The search seeks, among 14 crystals that contain arsenic, one with an effective electron mass of 0.387 mₑ to within 0.030 mₑ, calculating each candidate in turn with PBE+D3(BJ) in SIESTA.

Earlier calculations give the following band gaps for the candidates.

```json
[
  {"candidate": "K5Sr2As3 (I4/mmm)", "band gap (eV)": 0.364},
  {"candidate": "Al2Ga2As3P (Cm)", "band gap (eV)": 1.099},
  {"candidate": "Ga4In4As3P5 (Cm)", "band gap (eV)": 0.533},
  {"candidate": "Ga8As3P5 (Pm)", "band gap (eV)": 1.050},
  {"candidate": "Ga7SbAs2P4 (Cm)", "band gap (eV)": 0.724},
  {"candidate": "Ga4SbAsP2 (P-42m)", "band gap (eV)": 0.315},
  {"candidate": "Al2AsP (R3m)", "band gap (eV)": 1.381},
  {"candidate": "Al6Sb3As2P (P31m)", "band gap (eV)": 0.384},
  {"candidate": "AsPN2Cl4 (Cm)", "band gap (eV)": 2.730},
  {"candidate": "Al2In3As3P2 (R3m)", "band gap (eV)": 0.558},
  {"candidate": "Ba2NaLiAs2 (P-62m)", "band gap (eV)": 0.754},
  {"candidate": "RbLuAsI (R3m)", "band gap (eV)": 2.036},
  {"candidate": "MgSiAs2 (Pna2_1)", "band gap (eV)": 1.559},
  {"candidate": "AlGa2As3 (R3)", "band gap (eV)": 0.685}
]
```

The choice is guided by earlier results for crystals that contain arsenic, in which the effective electron mass is mostly larger where the band gap is larger.

1. Ga4SbAsP2 is taken first and gives 0.040 mₑ.
2. Too low, so the search turns to a larger band gap, choosing AlGa2As3 (0.685 eV), which gives 0.057 mₑ.
3. Since the value is too low, Ga8As3P5 follows, with its larger band gap of 1.050 eV. The result is 0.164 mₑ.
4. The last two results, joined by a straight line, point to a band gap near 1.811 eV. Among those left, RbLuAsI at 2.036 eV is closest, and it gives 0.755 mₑ.
5. From the last two results, a linear estimate gives a band gap of about 1.422 eV. The closest candidate left is Al2AsP (1.381 eV), which gives 0.318 mₑ.
6. A straight line through the last two results puts the target at a band gap of about 1.484 eV. Of those left, MgSiAs2 comes nearest (1.559 eV) and gives 0.397 mₑ.

It is thus the crystal sought, found after six runs.